## Finding a crystal with a required band gap among crystals of space group R3m

In this example we ask which of 10 crystals of space group R3m has a band gap of 0.54 eV, within 0.07 eV. The band gap is calculated for one candidate at a time, using PBEsol in FLEUR. Before these calculations were made, the structures were relaxed with LDA. The table below gives the mean atomic mass of each candidate, which is known in advance.

```
candidate   mean atomic mass (u)
TaWN                      126.27
Pt4Si3Ge                  117.15
MgZnSe2                    61.91
MgHgSe2                    95.71
Al2SbAs                    62.66
Al4SbAs2P                  51.31
TaCo3CuW                  100.86
GePbBi2                   174.45
Sc2GaIn2N5                 45.93
ZnCdTeSe                   96.09
```

It helps to know a trend seen in earlier results for crystals of space group R3m: a higher mean atomic mass usually comes with a smaller band gap. We rely on this trend when picking candidates. We begin with Sc2GaIn2N5. Its band gap comes out as 1.73 eV. Since the value is too high, the next candidate should have a higher mean atomic mass. We take TaWN (126.27 u) and find 0.00 eV. A linear estimate from the last two results suggests a mean atomic mass of roughly 101.19 u. Among those left, TaCo3CuW is the nearest, at 100.86 u. Its result is 0.00 eV. The result falls short of the target. Following the rule of thumb, we move to a lower mean atomic mass and calculate Al2SbAs, whose mean atomic mass is 62.66 u. The result is 0.49 eV. This crystal therefore meets the target of 0.54 eV, and the search is complete. It took four runs.